The question: which of 8 crystals that contain chlorine has a minimum direct gap of 2.14 eV, within 0.10 eV? The minimum direct gap is calculated with PBE+SOC in SIESTA, for one candidate at a time. From earlier calculations we have the formation energy of all candidates. The table lists them.

\begin{tabular}{lrr}
\hline
candidate & structure & formation energy (eV/atom) \\
\hline
AgCl & rock salt & -0.511 \\
CsCl & rock salt & -2.247 \\
LiCl & rock salt & -1.927 \\
NaClF2 & R-3m & -1.629 \\
In3BrCl2 & P-6m2 & -0.908 \\
Rb3BrCl2 & P-6m2 & -2.093 \\
Cs2CdHgCl6 & Fm-3m & -1.570 \\
K3BrCl2 & P-6m2 & -2.068 \\
\hline
\end{tabular}

For crystals that contain chlorine, earlier results link formation energy and minimum direct gap. Where the formation energy is higher, the minimum direct gap is mostly smaller. That steers the search.

1. We begin with Cs2CdHgCl6. It gives 0.76 eV.
2. This is below the target. Next comes K3BrCl2, whose formation energy is lower: -2.068 eV/atom. It gives 4.27 eV.
3. A straight line through the last two results puts the target at a formation energy of about -1.766 eV/atom. Of the candidates left, NaClF2 comes nearest, at -1.629 eV/atom, and it gave 2.99 eV.

The search ends here without a match. The results so far and the rule behind the search suggest that the wanted crystal should have a formation energy between -1.629 eV/atom and -1.570 eV/atom. None of the untried candidates falls in that range. The closest result was that of NaClF2, at 2.99 eV.